Finding the biaxial strain in the (0001) plane that gives SiC (P3m1) a chosen in-plane stress

At which biaxial strain in the (0001) plane does the in-plane stress of SiC (P3m1) come to -16.43 GPa, within 1.00 GPa? The following runs with PBEsol in the unnamed plane-wave code settle this. The workflow can run calculations only at -2.4, -1.2, +1.2 and +2.4 %.

A first run at +1.2 % yields 6.81 GPa.

So far the result is too high, and more stretching needs more tensile stress. The search therefore moves to -2.4 %, on the side that corrects this, and obtains -15.78 GPa. With that, the target is reached within the tolerance and the workflow stops.